WC calculations in FLEUR are used to find the biaxial strain in the (110) plane at which KNbO3 (cubic perovskite) has a minimum direct gap of 2.12 eV, to within 0.01 eV. All geometries come from a prior relaxation with PBE. Runs are limited to -2.25, -1.5, -0.75 and 0 %.

The first run, at 0 %, gives 2.14 eV. First run at an extreme setting: the value is too high. All remaining settings lie on one side of it. Next is -0.75 %, with a result of 2.12 eV. This meets the target within the tolerance, and no further runs are needed.